For CrI2 (P2_1), we seek the biaxial strain in the (010) plane giving a volume per atom of 35.4 Å³, with a tolerance of 0.1 Å³, from r2SCAN+D3(BJ) calculations carried out in VASP 6.6.1. Calculations are available only at 0, +1.5, +3 and +4.5 %.

Starting at +1.5 %, we obtain 34.0 Å³. The value so far is too low. Since stretching a crystal usually gives it more volume, the next run used +4.5 %, which gave 35.4 Å³. This value falls within the tolerance, and no further runs are needed.